### The formation energy of crystals of space group Amm2: a search for a given value

Which of 11 crystals of space group Amm2 has a formation energy of -2.26 eV/atom, within 0.08 eV/atom, is examined here with PBE in Quantum ESPRESSO 7.5, the formation energy being calculated for one candidate at a time. As a starting point, the mean nearest-neighbour distance of each candidate, as determined in earlier calculations, is shown below.

<table>
<tr><th>candidate</th><th>mean nearest-neighbour distance (Å)</th></tr>
<tr><td>Mg2Cd2Te3Se</td><td>2.738</td></tr>
<tr><td>CaZn3O4</td><td>2.006</td></tr>
<tr><td>BaSrZr2O6</td><td>2.221</td></tr>
<tr><td>Au2PbAsP</td><td>2.477</td></tr>
<tr><td>BaSrPt2Sb6</td><td>2.872</td></tr>
<tr><td>NiPtGe</td><td>2.410</td></tr>
<tr><td>Y2Al2SiGe</td><td>2.768</td></tr>
<tr><td>MgTa2SnO8</td><td>1.933</td></tr>
<tr><td>Al3GaSb2As2</td><td>2.559</td></tr>
<tr><td>GeSnO3</td><td>1.985</td></tr>
<tr><td>Ti3VCN3</td><td>2.097</td></tr>
</table>

Among crystals of space group Amm2, a larger mean nearest-neighbour distance has been found in earlier results to go mostly with a higher formation energy, and the selection was guided accordingly. For Au2PbAsP, the first crystal calculated, the formation energy comes out as -0.07 eV/atom. To lower the result, a crystal with a smaller mean nearest-neighbour distance is selected: GeSnO3 (1.985 Å). Its calculation yields -1.17 eV/atom. The result lies above the target. Accordingly, MgTa2SnO8, whose mean nearest-neighbour distance of 1.933 Å is smaller, is calculated next and gives -2.30 eV/atom. This crystal meets the target within the tolerance and is thus the one being looked for.